At which pressure does AlRuBi2O6 (Fm-3m) reach a lattice parameter a of 7.601 Å, within 0.005 Å? Runs with PBEsol in GPAW 26.7.0 answer this. The available settings are 0, 2, 4, 6 and 8 GPa, and no others can be run.

The first calculation, at 0 GPa, returns 7.690 Å. As pressure usually shortens the lattice parameters, a value that is too high calls for a step toward 2 GPa. That run gives 7.666 Å. Straight-line estimate: 7.4 GPa. Next run at 8 GPa, the nearest available, returns 7.598 Å. This result is close enough to 7.601 Å, and the search ends.